### Candidates among crystals with the fluorite structure with a prescribed Fermi velocity

Among 8 crystals with the fluorite structure, a crystal with a Fermi velocity of 7.52 ×10⁵ m/s, within 0.20 ×10⁵ m/s, is sought. Calculations with LDA in FLEUR are carried out for one candidate after another. The geometries were taken from an earlier relaxation with r2SCAN. The mean atomic mass of each candidate is already known and is listed below.

| candidate | mean atomic mass (u) |
|---|---|
| TiH2 | 16.63 |
| IrSi2 | 82.80 |
| NiSi2 | 38.29 |
| ScH2 | 15.66 |
| CaSi2 | 32.08 |
| LuH2 | 59.00 |
| AuO2 | 76.32 |
| CoSi2 | 38.37 |

In the earlier results for crystals with the fluorite structure, the Fermi velocity was mostly higher for crystals whose mean atomic mass is higher. This trend guided the order in which candidates were examined.

1. NiSi2 is calculated first. A Fermi velocity of 6.73 ×10⁵ m/s is obtained.
2. A crystal with a higher mean atomic mass is required, as the last value is too low. CoSi2, whose mean atomic mass is 38.37 u, yields 7.53 ×10⁵ m/s.

The target of 7.52 ×10⁵ m/s is matched within the tolerance by this crystal, and the search was closed after two runs.